## Finding the biaxial strain in the (110) plane at which ZrHfTi2O8 (P-4m2) reaches a target minimum direct gap

The aim was to find the biaxial strain in the (110) plane that brings the minimum direct gap of ZrHfTi2O8 (P-4m2) to 2.38 eV, within a tolerance of 0.01 eV, on the basis of PBE calculations carried out in GPAW. Prior to these calculations, all structures were relaxed with PBEsol. Runs can be carried out only at -2.4, -1.6, -0.8 and 0 %, with no intermediate settings.

A first calculation at 0 % gives a value of 2.50 eV. With the first run placed at one end of the range of settings and its result too high, all remaining candidates lie on a single side. Among them, -1.6 % comes next, and it gives 2.42 eV. According to a linear estimate from the last two runs, the target is reached at about -2.40 %. At -2.4 %, the closest available setting, we find 2.37 eV. This agrees with the target of 2.38 eV within the tolerance, and the search therefore ends here.